Which of 10 crystals of space group Pm has a density of 5.091 g/cm³, within 0.100 g/cm³? We calculate the density for one candidate at a time, with r2SCAN+D3(BJ) in VASP. We already know the mean atomic mass of all candidates. Here it is.

```
candidate	mean atomic mass (u)
YTaSe6	93
W2Sn2SeS7	76
Nb2W2TeSe2S5	83
AlInB6P4N4	24
Mo2SeS3	61
ZrTaSe2S2	82
WTeSe	130
Hf2ReWSe3S5	94
Bi3SbTe4Se2	142
ZrHfMo2S8	60
```

Among crystals of space group Pm, a higher mean atomic mass mostly goes with a higher density, according to earlier results. The search uses this to pick the next candidate.

1. For Hf2ReWSe3S5, the first candidate, the density is 7.532 g/cm³.
2. That is too high. So the next crystal should have a lower mean atomic mass. We pick Mo2SeS3, with 61 u. It gives 5.502 g/cm³.
3. A straight line through the last two results puts the target at a mean atomic mass of about 54 u. Of the crystals left, ZrHfMo2S8 comes closest, at 60 u. It gives 5.024 g/cm³.

That matches the target of 5.091 g/cm³. The search ends here, after three runs.